Target: a Fermi velocity of 3.02 ×10⁵ m/s within 0.01 ×10⁵ m/s for MnRu2Si (Heusler). Variable: biaxial strain in the (001) plane. Calculations: PBE, FLEUR MaX-R8.1. Structures: relaxed with PBEsol before these calculations. Runs can be made only at -1.5, 0, +1.5 and +3 %.

Starting at 0 %: 2.98 ×10⁵ m/s.

Since the value is too low and one run cannot show the direction, the next run is at +3 %. It gives 2.92 ×10⁵ m/s.

The last two runs, joined by a straight line, put the target near -2.0 %. Run at -1.5 %, the closest available: 3.02 ×10⁵ m/s.

This is close enough to the target, and the search ends here after three runs.

Each run described above appears below, listed in the order it was made.

\begin{tabular}{lr}
\hline
strain (\%) & mean Fermi velocity (×10⁵ m/s) \\
\hline
0 & 2.98 \\
3 & 2.92 \\
-1.5 & 3.02 \\
\hline
\end{tabular}